# Searching crystals of space group Imm2 for a target minimum optical phonon frequency

In this exercise, the minimum optical phonon frequency of 13 crystals of space group Imm2 is calculated one candidate at a time, using PBEsol in VASP 6.6.1, until one comes within 3.0 cm⁻¹ of 43.4 cm⁻¹. For each candidate the bulk modulus is known from earlier work, and the values are shown below.

| candidate | bulk modulus (GPa) |
|---|---|
| Mg3TeSeS | 46.3 |
| Zn2BeSe2S | 74.3 |
| AlIn4Sb5 | 43.4 |
| Ga2InN3 | 167.2 |
| Hg3TeSeS | 50.1 |
| Ga2In3As2P3 | 67.4 |
| MgZn3CdSe5 | 58.5 |
| Zn2BeSeS2 | 79.2 |
| Si7GeSn2 | 76.6 |
| MgZn2Cd2Te5 | 43.5 |
| AlGa2AsN2 | 127.9 |
| Al2GaSb2As | 57.8 |
| Ga2In3AsP4 | 70.1 |

Earlier results for crystals of space group Imm2 show that those with a higher bulk modulus mostly have a higher minimum optical phonon frequency, and we use this to guide the choice.

We start with Zn2BeSe2S. Its minimum optical phonon frequency is calculated to be 70.9 cm⁻¹. To bring the value down, we pick a crystal with a lower bulk modulus: AlIn4Sb5, at 43.4 GPa. This gives 34.8 cm⁻¹. A linear estimate from the last two results suggests a bulk modulus of about 50.8 GPa. Among those left, Hg3TeSeS is nearest, with 50.1 GPa. Its result is 16.5 cm⁻¹. The rule of thumb fails here: Hg3TeSeS lies further from the target than before. The bulk modulus is not all that counts, and the search continues. To bring the value up, we pick a crystal with a higher bulk modulus: Ga2In3AsP4, at 70.1 GPa. This gives 50.0 cm⁻¹. The last two results, joined by a straight line, point to a bulk modulus near 66.2 GPa. We therefore try Ga2In3As2P3 (67.4 GPa), the nearest remaining candidate, and obtain 41.8 cm⁻¹. That is within the tolerance, so the search ends here after five runs.